## A crystal with a wanted density among crystals that contain carbon

We are given 10 crystals that contain carbon and need one with a density of 6.388 g/cm³, to within 0.200 g/cm³. Candidates are calculated one by one using PBE in the unnamed plane-wave code.

The candidates, with their known mean atomic mass, are:

```
candidate     structure  mean atomic mass (u)
B3C               Im-3m                    11
SiB5C            P6/mmm                    13
Hf2C             P6/mmm                   123
KCdCO3F           P-6m2                    33
In3C2             P-3m1                    74
SiC           rock salt                    20
Ba2C       antifluorite                    96
Zr2C3              R-3c                    44
Cd3C               Pmmn                    87
Zr2Ti3C5           R-3m                    39
```

To guide the choice, we use a trend from earlier results for crystals that contain carbon: those with a higher mean atomic mass mostly have a higher density. To start, we take KCdCO3F, which gives 3.743 g/cm³. Too low, then. Next is In3C2, whose mean atomic mass of 74 u is higher, and it yields 6.491 g/cm³. Here we have found the crystal in question, and no further run is needed.